## Dependence of the minimum direct gap of Ga3InO6 (R3) on biaxial strain in the (0001) plane

For Ga3InO6 (R3), the biaxial strain in the (0001) plane is sought that gives a minimum direct gap of 3.64 eV to within 0.03 eV. Each setting is evaluated with HSE06@PBE in GPAW 26.7.0. For the relaxation of the structures, which was done first, LDA was used. Calculations are available only at -1.5, 0, +1.5 and +3 %, so the question can be answered only for these settings.

A first calculation is made at 0 % and gives 4.17 eV. The value is too high. Since one run alone does not indicate the direction, a second calculation follows at +1.5 %, yielding 3.98 eV.

According to a linear estimate from the last two runs, the target lies at about +4.2 %. A run at the nearest available setting, +3 %, gives 3.62 eV. With this value inside the tolerance, no further runs are needed.